# TiO2 (P4_2/nmc) and the pressure needed for a target lattice parameter c

At which pressure does the lattice parameter c of TiO2 (P4_2/nmc) reach 4.983 Å, within 0.010 Å? Calculations with PBEsol in Quantum ESPRESSO answer this. We can compute the crystal only at 0, 4, 8 and 16 GPa.

We start at 0 GPa and obtain 5.132 Å. So far the result is too high, and physics points the way: pressure usually shortens the lattice parameters. The search therefore tries 8 GPa and obtains 4.986 Å. That is within the tolerance, so the search stops here.